Search over biaxial strain in the (001) plane for Cd2SeS (I2_12_12_1): the mean nearest-neighbour distance should come to 2.5580 Å within 0.0008 Å. Calculations: PBEsol, VASP. Calculations can be done at -2, -1, 0, +1 and +2 % only.

The first run, at -2 %, gives 2.5455 Å. Current value: too low. It is known that stretching a crystal usually moves its atoms apart. This points to -1 % as the next setting, and it gives 2.5497 Å. Drawing a straight line through the last two results gives about +1.0 %. +1 % is the nearest setting and yields 2.5582 Å. This meets the target within the tolerance, and no further runs are needed.